This entry follows a search among 8 crystals that contain gallium for an effective hole mass of 1.2 mₑ, to within 0.1 mₑ. Each candidate was calculated in turn with LDA in VASP 6.6.1. For reference, here is the band gap of every candidate, taken from previous calculations.

| candidate | structure | band gap (eV) |
|---|---|---|
| ZnGa2Se2S2 | Cmm2 | 1.31 |
| GaIn7As2P6 | Pm | 0.36 |
| Ga4AsP3 | R3m | 1.20 |
| VGaO4 | Cmcm | 3.15 |
| Lu2AlGaO6 | P-6m2 | 2.83 |
| GaB2PN2 | P3m1 | 0.56 |
| Ga3SbAsP | Imm2 | 0.29 |
| ScGaIn4N6 | P3m1 | 0.46 |

The choice is guided by earlier results for crystals that contain gallium. In these, crystals with a larger band gap mostly also have a larger effective hole mass.

The search begins with ScGaIn4N6, which gives 0.3 mₑ. Below the target, so the search turns to a larger band gap. For Lu2AlGaO6, with a band gap of 2.83 eV, the result is 1.2 mₑ. That matches the target of 1.2 mₑ, and the search ends with this crystal.